Target for Ru (hcp): a mean nearest-neighbour distance of 2.6114 Å, within 0.0040 Å. I change the thickness of a film with (0001) faces and calculate each setting with PBE in VASP 6.6.1. For this, I am restricted to runs at 4.3, 8.6, 12.9 and 17.2 Å.

I started at 8.6 Å and got 2.6038 Å. That is too low, and one run does not tell me which way to go, so I made a second run at 17.2 Å. It gives 2.6279 Å. The target lies between the results at 8.6 Å and 17.2 Å, so I tried 12.9 Å, which lies between them. It gives 2.6142 Å. That matches 2.6114 Å within tolerance. Done.